### Which pressure gives the target volume per atom for Na (bcc)

The question was at which pressure the volume per atom of Na (bcc) reached 23.352 Å³, within 0.700 Å³. I answered it with calculations using PBEsol in the unnamed plane-wave code. The calculations could only be run at 0, 2, 4 and 8 GPa.

My first run was at 0 GPa. It gave 36.288 Å³. With the result too high, I used the fact that pressure lowers the volume per atom to pick the side of the next step. 4 GPa gave 27.025 Å³. That moved in the right direction but fell short, so I went further, to 8 GPa, which gave 23.252 Å³. That met the target: at 8 GPa the value was 23.252 Å³, against 23.352 Å³, after three runs in total.